Among 8 crystals that contain tantalum, a crystal with a mean nearest-neighbour distance of 2.19 Å within 0.03 Å is sought. The mean nearest-neighbour distance is obtained for one candidate after another from r2SCAN+rVV10 calculations in VASP. Each candidate is listed below together with its known mean atomic mass.

```
candidate           mean atomic mass (u)
TiTaS4 (P-3m1)                      59.5
Ta2Cu (P4/mmm)                     141.8
TaGe (zinc blende)                 126.8
Ta2Co9W (R3m)                       89.7
TaPtSe2S2 (C2/m)                    99.7
TaSiC2 (R3m)                        58.3
Ta6W (Fmmm)                        181.4
Ta2O5 (Cm)                          63.1
```

The selection relies on a trend seen in earlier results for crystals that contain tantalum: those with a higher mean atomic mass mostly have a larger mean nearest-neighbour distance. A first calculation, for TaGe, gives 2.52 Å. To lower the result, the next crystal has a lower mean atomic mass: Ta2Co9W, at 89.7 u. Its calculation gives 2.45 Å. The result lies above the target, so TaSiC2 is taken next because of its lower mean atomic mass of 58.3 u. It gives 1.78 Å. From a straight line through the previous two results, the target should lie at a mean atomic mass of about 77.5 u. The nearest remaining crystal, Ta2O5 at 63.1 u, gives 1.94 Å. The results to date indicate that the sought crystal would have its mean atomic mass in the range 63.1 u to 89.7 u. This follows from the rule that directed the search. Of the candidates still untried, none falls within this range. The best result obtained was 1.94 Å, for Ta2O5.